### Screening of crystals that contain tin for a specified band gap

We sought to identify which of 13 crystals that contain tin has a band gap of 1.7 eV, to within 0.2 eV, by calculating the band gap of one candidate at a time with HSE06 in VASP 6.6.1. All calculations were carried out on structures relaxed beforehand with PBEsol. The candidates and their known mean atomic masses are listed in the table below.

```json
[
  {"candidate": "SiGe2SnO8 (Pm)", "mean atomic mass (u)": 35},
  {"candidate": "Ba2CeSnO6 (P4/mmm)", "mean atomic mass (u)": 63},
  {"candidate": "Sn6TeSe3S4 (P1)", "mean atomic mass (u)": 86},
  {"candidate": "SiGe3Sn2N8 (Pm)", "mean atomic mass (u)": 43},
  {"candidate": "ZnHgSnSe4 (I-4)", "mean atomic mass (u)": 100},
  {"candidate": "Si14GeSn (P-42m)", "mean atomic mass (u)": 37},
  {"candidate": "SrCaSn2O6 (Fm-3m)", "mean atomic mass (u)": 46},
  {"candidate": "SnPb3Se4 (Pm-3m)", "mean atomic mass (u)": 132},
  {"candidate": "ZrSnO4 (C2)", "mean atomic mass (u)": 46},
  {"candidate": "ScAuSn (half-Heusler)", "mean atomic mass (u)": 120},
  {"candidate": "Si2GeSnO8 (Cmmm)", "mean atomic mass (u)": 31},
  {"candidate": "SnO2 (Pbca)", "mean atomic mass (u)": 50},
  {"candidate": "Mg2SiSnAs4 (I-4)", "mean atomic mass (u)": 62}
]
```

In previous work on crystals that contain tin, crystals with a higher mean atomic mass were found for the most part to have a smaller band gap. This observation informed the order in which candidates were examined. The first candidate, Ba2CeSnO6, gave a band gap of 4.3 eV. The result lies above the target. The next candidate, ScAuSn, has a higher mean atomic mass (120 u) and gave 0.3 eV. A straight line through the last two results places the target at a mean atomic mass of about 100 u. Of the remaining candidates, ZnHgSnSe4 (100 u) comes closest, and it gave 1.6 eV. As the value lies within the tolerance, this is the crystal sought, found after three runs.